Sought: the pressure at which GaInN2 (P3m1) has a lattice parameter c of 5.5321 Å, within 0.0040 Å. Calculated with PBE in Quantum ESPRESSO. Calculations can be run at 0, 2, 4, 6 and 8 GPa only.

First run at 0 GPa: 5.5537 Å. So far the result is too high, and because pressure usually shortens the lattice parameters, the search moves to 2 GPa: 5.5314 Å. This meets the target within the tolerance. The search ends after two runs. An interpolation between runs gives about 1.94 GPa for exactly 5.5321 Å.